**Matching a required elastic constant C33 within a set of crystals that contain sulfur**

Calculations with PBEsol in SIESTA were run on one candidate at a time to find which of 16 crystals that contain sulfur had an elastic constant C33 of 100.2 GPa, within 5.0 GPa. Values of volume per atom for each candidate, taken from earlier calculations, were as follows.

```
candidate   structure  volume per atom (Å³)
ScGaCu2S4       I-42m                19.383
ZnCd3SeS3         R3m                23.729
SrLi2GeS4       I-42m                20.521
SnS2            I-42d                26.791
Sn2SeS           R-3m                25.488
Cd8Te4Se3S       P3m1                30.257
Ga2SiS          I-42d                21.738
Hg2TeS           P3m1                30.148
InCd2CuS4       I-42m                22.914
Hg4TeS3          P3m1                27.830
MgSnPbS3         P3m1                22.807
Cd2SeS         P4/mmm                21.141
MgS          wurtzite                23.117
MgNi4S6           R-3                14.297
GaCuS2           R-3m                19.301
Y2S3            P-3m1                22.645
```

Among crystals that contain sulfur, a larger volume per atom had mostly gone with a lower elastic constant C33 in earlier results, and the choice was guided by this.

Hg2TeS was calculated first and gave 79.0 GPa. The result was below the target, so the next candidate had a smaller volume per atom. This was Hg4TeS3 (27.830 Å³), which gave 81.7 GPa. The value was too low. The search moved to a smaller volume per atom with SnS2 (26.791 Å³), which gave 37.7 GPa. With SnS2, the value went the wrong way despite the rule of thumb, so volume per atom was not the only factor. The search was continued. Since the last result fell short of the target, Y2S3 was tried next, as its volume per atom of 22.645 Å³ was smaller. It gave 85.9 GPa. The last two results, joined by a straight line, suggested a volume per atom of about 21.415 Å³. The next run was therefore for Cd2SeS, at 21.141 Å³, and gave 147.9 GPa. To bring the value down toward the target, Ga2SiS was taken next for its larger volume per atom of 21.738 Å³. The result was 98.9 GPa. This crystal met the tolerance, and the search ended with it. In total, six runs were made.